# Choosing the biaxial strain in the (001) plane that gives HfTiFe2H2 (Amm2) a target density

The aim is to find the biaxial strain in the (001) plane at which the density of HfTiFe2H2 (Amm2) reaches 9.155 g/cm³ within 0.020 g/cm³. Each run uses PET-OMat-S in UPET 0.3.1. Only the settings -1.6, -0.8, 0, +0.8 and +1.6 % are available for calculation.

A first calculation at 0 % gives 9.093 g/cm³. The search has so far given a value that is too low. We used the fact that stretching a crystal usually lowers its density to choose the next setting. That setting is −1.6 %. The result is 9.240 g/cm³. From a straight line through the last two results, the target lies at about −0.67 %. The next run is at −0.8 % and gives 9.163 g/cm³. The target is met within the tolerance. The search ends with this run.